### Finding a target maximum zone-centre phonon frequency without LO shift among crystals of space group Aem2

The aim is to find, among 8 crystals of space group Aem2, one with a maximum zone-centre phonon frequency without LO shift of 194 cm⁻¹, to within 20 cm⁻¹. Candidates are calculated one after another with MACE-MPA-0, using MACE 0.3.16.

For every candidate the mean atomic mass is known in advance. It is given in the table below.

```
candidate   mean atomic mass (u)
TiZnCu2Te4                    94
ZnCu2PbTe4                   114
LaYCuO4                       51
InCuO                         65
Ta3Te2                       160
LaYMgO4                       45
LaMgScO4                      39
LaMgAlO4                      36
```

Earlier results for crystals of space group Aem2 show that those with a higher mean atomic mass mostly have a lower maximum zone-centre phonon frequency without LO shift. This guides the choice of the next candidate. The search begins with LaYMgO4, whose maximum zone-centre phonon frequency without LO shift is 636 cm⁻¹. The result is too high. We move to a crystal with a higher mean atomic mass, Ta3Te2 (160 u), which gives 197 cm⁻¹. The result is within the tolerance. This is the crystal we were searching for.